We looked for the biaxial strain in the (001) plane that brings the density of MgTaNbO6 (P4_2nm) to 6.330 g/cm³, with a tolerance of 0.010 g/cm³, using PBEsol in VASP. Our choice was restricted to the settings we could actually run, which were 0, +0.75, +1.5 and +2.25 %.

We started at 0 % and got 6.395 g/cm³.

Since stretching a crystal usually lowers its density and our value was too high, it made sense to try +0.75 % next. That run gave 6.329 g/cm³. That lies within the tolerance of the target, so no more runs are needed.